# Searching over the biaxial strain in the (0001) plane for a wanted minimum direct gap in Al4Se3S (P3m1)

The target for Al4Se3S (P3m1) is a minimum direct gap of 1.599 eV, within 0.030 eV. The setting to find is the biaxial strain in the (0001) plane, and PBE+D3 calculations in CP2K are used for it. The geometries used here had been relaxed with r2SCAN+D3(BJ) first. The choice is limited to 0, +0.8, +1.6 and +2.4 %. Settings in between can't be run.

Run one is at 0 % and yields 2.139 eV.
Too high on the first run, at the edge of the range. Only one direction is left to search. With +1.6 %, the result is 1.771 eV.
Drawing a straight line through the last two results gives roughly +2.35 %. The nearest setting we can use is +2.4 %, and it gives 1.595 eV.
Close enough to the target of 1.599 eV. The search ends after three runs.

The table below lists every run so far, earliest first.

| strain (%) | minimum direct gap (eV) |
|---|---|
| 0 | 2.139 |
| 1.6 | 1.771 |
| 2.4 | 1.595 |